This section determines the biaxial strain in the (001) plane for which TiO2 (Fd-3m) attains a volume per atom of 25.017 Å³, to within 0.020 Å³, using MACE-MPA-0 calculations in MACE. Runs can be carried out only at -2.4, -1.2, 0, +1.2 and +2.4 %, so the answer has to be found among these settings.

At +1.2 %, the first run gives a value of 24.961 Å³. Stretching a crystal usually gives it more volume, as is known from physics. With the current value too low, this fixes the side on which the next setting lies, and +2.4 % was therefore run. Its result was 25.020 Å³. This result lies close enough to the target, so no further runs are needed.